Among 15 crystals that contain gallium, I searched for a maximum zone-centre phonon frequency without LO shift of 340.2 cm⁻¹ within 20.0 cm⁻¹, running HSE06 in the unnamed code for one candidate at a time. The mean nearest-neighbour distance of each candidate is known from earlier calculations:

| candidate | structure | mean nearest-neighbour distance (Å) |
|---|---|---|
| Zn2GaPN4 | I-4 | 1.786 |
| AlGaS5 | I-4 | 2.300 |
| AlGaSe5 | I-4 | 2.454 |
| BaGa2 | P6/mmm | 2.919 |
| Ga2Cu2Se3S | C2 | 2.351 |
| Ta2GaC | R3m | 2.329 |
| Ba3GaO | Pm-3m | 2.945 |
| Ga3Cu2 | P-3m1 | 2.496 |
| GaIn3N4 | P-43m | 2.043 |
| LaGa2 | I4_1/amd | 2.778 |
| NbGaN2 | P3m1 | 1.982 |
| Y3GaO | Pm-3m | 2.536 |
| Hf2GaC | R-3m | 2.434 |
| AlGaIn2S4 | I-42m | 2.468 |
| V2GaC | R3m | 2.166 |

Among crystals that contain gallium, a larger mean nearest-neighbour distance has mostly gone with a lower maximum zone-centre phonon frequency without LO shift in earlier results, so the search uses that. The first run, for Ta2GaC, gives 685.4 cm⁻¹. Too high. Moving to a larger mean nearest-neighbour distance, I ran BaGa2 (mean nearest-neighbour distance 2.919 Å) and got 187.0 cm⁻¹. From a straight-line estimate the target should lie at a mean nearest-neighbour distance of about 2.738 Å. Next is LaGa2 (2.778 Å), giving 239.2 cm⁻¹. Fitting a line through the last two results gives a mean nearest-neighbour distance of roughly 2.505 Å. Of the remaining crystals, Ga3Cu2 comes closest with 2.496 Å, and gives 222.6 cm⁻¹. For Ga3Cu2 the value moved away from the target. The tendency with mean nearest-neighbour distance does not hold here. Since the value is too low, a smaller mean nearest-neighbour distance is needed. Ga2Cu2Se3S, with 2.351 Å, gives 335.0 cm⁻¹. This crystal meets the target within the tolerance. Total: five runs.